Selection by ionisation energy among films that contain tellurium

PW91 calculations in GPAW, one candidate at a time, seek an ionisation energy of 5.13 eV (within 0.06 eV) among 11 films that contain tellurium. Before these calculations, each structure was relaxed with PBEsol. For each candidate, the band gap from earlier calculations is as follows.

\begin{tabular}{lrrr}
\hline
candidate & crystal structure & film & band gap (eV) \\
\hline
Si2Te3O10(001) & – & 9 Å, Si at the surface & 3.34 \\
Cs2TeI6(111) & Fm-3m & 20.1 Å & 1.31 \\
PbTe(001) & rock salt & 9.7 Å & 0.84 \\
SnPb2TeSe2(010) & Immm & 13.1 Å & 0.44 \\
BaTe(110) & – & 10 Å, Ba at the surface & 1.52 \\
BaCaTe2(110) & – & 10 Å, Ca at the surface & 1.57 \\
Be3Te2O(110) & – & 12 Å, O at the surface & 0.68 \\
Sc2GeTe3Se(100) & Imm2 & 11.4 Å & 0.53 \\
ZnCd2Te3(11-20) & P3m1 & 4.5 Å & 2.34 \\
Be3Te2Se(110) & – & 12 Å, Se at the surface & 1.67 \\
TaBiTe4(100) & Pmn2\_1 & 7.8 Å & 0.48 \\
\hline
\end{tabular}

Among films that contain tellurium, those with a larger band gap have mostly had a higher ionisation energy in earlier results, and the choice of candidates follows this.

1. For SnPb2TeSe2(010), the first candidate, the ionisation energy is 3.91 eV.
2. Too low, hence a larger band gap. Be3Te2Se(110), at 1.67 eV, gives 5.25 eV.
3. A linear estimate from the last two results places the target near a band gap of 1.56 eV. The closest remaining candidate is BaCaTe2(110), at 1.57 eV, giving 4.65 eV.

Search ended without a match after three runs. From the results and the search rule, the wanted crystal should have a band gap between 1.57 eV and 1.67 eV, but no untried candidate falls in that range. Closest result: Be3Te2Se(110), at 5.25 eV.